The question is which of 11 films with (11-20) faces that contain fluorine has an electron affinity of 1.52 eV, within 0.10 eV. I calculate the electron affinity with PBE in Quantum ESPRESSO 7.5, one candidate at a time.

For each candidate, the mean nearest-neighbour distance is known from earlier calculations:

| candidate | crystal structure | film | mean nearest-neighbour distance (Å) |
|---|---|---|---|
| CaHfO2F2(11-20) | R3m | 5.6 Å | 2.0696 |
| HfAlN2F(11-20) | P-6m2 | 8.3 Å | 1.8655 |
| Y2ClF(11-20) | R3m | 5.5 Å | 2.4327 |
| RbKGeF6(11-20) | P3m1 | 5.9 Å | 2.0140 |
| Li2HfF6(11-20) | P-31m | 10.1 Å | 1.9301 |
| Ca2ClF3(11-20) | R3m | 5.9 Å | 2.2929 |
| Ca2NF(11-20) | R-3m | 3.5 Å | 2.2062 |
| Sr2NF(11-20) | R-3m | 3.8 Å | 2.3509 |
| BePdF6(11-20) | R-3 | 12.0 Å | 1.7443 |
| Rb2LiFeF6(11-20) | P-3m1 | 9.1 Å | 2.0986 |
| SrPbF4(11-20) | R-3m | 6.3 Å | 2.4709 |

Earlier results for films with (11-20) faces that contain fluorine show that those with a larger mean nearest-neighbour distance mostly have a smaller electron affinity. This relation guides the choice among the candidates.

The first candidate is Y2ClF(11-20), with an electron affinity of 2.66 eV. That is too high, so the next candidate should have a larger mean nearest-neighbour distance. I chose SrPbF4(11-20), whose mean nearest-neighbour distance is 2.4709 Å. It gives 1.52 eV. This is the crystal I was looking for, so the search ends here.